## Search over pressure for a target band gap in BeSe (NiAs type)

For BeSe (NiAs type), runs with GLLB-SC in GPAW search for the pressure that brings the band gap to 1.114 eV, within 0.008 eV. Structures used here were relaxed beforehand with HSE06. Runs are possible only at 0, 2, 4, 6 and 8 GPa.

With 2 GPa as the starting point, the value is 1.136 eV. With the value above target and no direction yet known, a run at 0 GPa follows and yields 1.180 eV. That step went the wrong way, so 4 GPa, on the other side, is next. It gives 1.094 eV. The search ends without a match. Results for 2 GPa and 4 GPa, which are neighbours among the available settings, lie on either side of 1.114 eV, yet both fall outside the tolerance. The nearer one is 4 GPa, with 1.094 eV. Linear interpolation puts the target at roughly 3.0 GPa.